Using PBE+D3(BJ) in the unnamed code, I looked for the strain along [1-100] under uniaxial stress at which the transverse strain of NbMoS4 (P-6m2) equals 0.18 % to within 0.02 %. I could only run the calculations at -1, -0.5, +0.5 and +1 %, so the answer has to come from those settings.

The first calculation, at +0.5 %, comes out at -0.09 %. So far the value was too low. It is well established that a crystal that is stretched in one direction usually shrinks across it, so the next setting to try was -0.5 %, and it gave 0.09 %. A straight line through the last two runs reaches the target at about -1.00 %. The nearest setting available is -1 %, and it gives 0.19 %. This falls within the tolerance, and I stopped there.